Which of 8 crystals of space group R3 has a volume per atom of 10.3 Å³, within 0.4 Å³? Candidates are calculated one by one with PBEsol in VASP 6.6.1.

For all candidates, the mean atomic mass is available beforehand:

```
candidate    mean atomic mass (u)
AlFe2SbO6                    35.6
LaLuYAlO6                    52.6
Ag3SCl                       78.2
Mn3Co3Pd                     64.0
AlGa5Sb3P3                   69.5
ScFe2RuO6                    35.4
Li2Nb2Se3O3                  48.5
Ti2MnPbO6                    45.4
```

Among crystals of space group R3, those with a higher mean atomic mass mostly have a larger volume per atom, according to earlier results. The choice follows that. The first candidate is LaLuYAlO6. Its volume per atom comes out as 13.2 Å³. Above target, so Ti2MnPbO6 is chosen for its lower mean atomic mass of 45.4 u. It yields 11.5 Å³. Linear estimate from the last two results: a mean atomic mass near 40.3 u. Of the remaining candidates, AlFe2SbO6, at 35.6 u, comes nearest. Result: 10.5 Å³. The search ends here, after three runs. This crystal is the one sought.